So here's the problem: for CoNiTe2 (P-3m1), what pressure gives a volume per atom of 17.95 Å³, to within 0.20 Å³? We'll work it out with PBE calculations in Quantum ESPRESSO 7.5. Runs exist for 0, 5, 10 and 20 GPa. Those are the only settings we can pick from.

At 0 GPa, the first calculation comes out at 18.31 Å³.

The current value is too high. It is known that pressure lowers the volume per atom. Following that, the next setting is 5 GPa, with a result of 17.56 Å³.

The search ends without a match. Settings 0 GPa and 5 GPa are neighbours, and the target of 17.95 Å³ lies between their results, but neither result is within the tolerance. The closer of the two is 0 GPa, at 18.31 Å³. Drawing a straight line between the two results, the target would be reached at about 2.4 GPa.